Which of the crystals that contain bismuth has the wanted density of states near the Fermi level

Among 10 crystals that contain bismuth, which one has a density of states near the Fermi level of 0.314 states/eV per atom to within 0.010 states/eV per atom? We calculate the density of states near the Fermi level with r2SCAN in VASP 6.6.1, taking one candidate at a time. The crystal structures used here had been relaxed beforehand with rev-vdW-DF2.

The mean atomic mass of each candidate is already known and is listed in the table below.

| candidate | mean atomic mass (u) |
|---|---|
| WMoBi2I2 (P-6m2) | 158.59 |
| CuBiS2 (P3m1) | 84.16 |
| CrBiS2Br2 (Pmm2) | 80.82 |
| HgBiS2 (P3m1) | 118.42 |
| GePbBiAs (R3m) | 140.93 |
| CoIrBi2O6 (P4mm) | 76.51 |
| GaInBiCl (P3m1) | 107.24 |
| RuBiO3 (P4mm) | 71.61 |
| Ge2BiSbS5 (R3m) | 70.70 |
| SiBiI (P3m1) | 121.32 |

We know from earlier results that, within crystals that contain bismuth, a higher mean atomic mass usually comes with a higher density of states near the Fermi level, and we let this guide the choice. The first candidate is GePbBiAs. Its density of states near the Fermi level is 0.329 states/eV per atom. This is too high, so the next candidate should have a lower mean atomic mass. We take SiBiI, with a mean atomic mass of 121.32 u, and obtain 0.522 states/eV per atom. With SiBiI the value moves away from the target, which shows that the mean atomic mass is not the only factor. We carry on with the search. To bring the value down, the next candidate is GaInBiCl, with a lower mean atomic mass, namely 107.24 u. Its result is 0.313 states/eV per atom. The result agrees with the target within the tolerance, so the search ends with this crystal.